Screening crystals that contain selenium by longitudinal speed of sound

This search goes through 10 crystals that contain selenium to find one with a longitudinal speed of sound of 3.36 km/s within 0.06 km/s. Candidates are calculated one by one using PBEsol in VASP. For each candidate, the volume per atom is known from previous calculations:

| candidate | volume per atom (Å³) |
|---|---|
| Tl2Bi2TeSe3 (Cm) | 29.973 |
| ZnHg3Se2S2 (P3m1) | 25.568 |
| MgSiSe3 (R-3) | 21.003 |
| CuAg2Se2C3SN3 (Cm) | 21.468 |
| HgCdSe2 (P6_3mc) | 28.651 |
| Mg3Zn2CdSe3S3 (P31m) | 23.404 |
| MgZn2CdSe2S2 (P2) | 22.961 |
| MgSe (R3m) | 26.145 |
| La4Se3S (Pm-3m) | 26.571 |
| Zn2SeO (P-4m2) | 16.454 |

Within crystals that contain selenium, earlier results link the two properties. Crystals with a larger volume per atom mostly have a lower longitudinal speed of sound, and we pick the next candidate with this in mind.

We start with MgZn2CdSe2S2, which gives 4.55 km/s.

Too high. We pick Tl2Bi2TeSe3, whose volume per atom is larger at 29.973 Å³, and obtain 2.88 km/s.

The last two results give a linear estimate of about 27.958 Å³ for the volume per atom. Of the crystals still left, HgCdSe2 is closest at 28.651 Å³. Its result is 3.22 km/s.

Drawing a straight line through the last two points, we expect the target near a volume per atom of 28.107 Å³. We pick La4Se3S (26.571 Å³), the nearest remaining, and get 4.51 km/s.

After four runs, the search ends without a match. Going by the results so far and the rule we used to choose candidates, the crystal we want should have a volume per atom between 26.571 Å³ and 28.651 Å³, but none of the untried candidates falls in that range. The closest result was the one for HgCdSe2, at 3.22 km/s.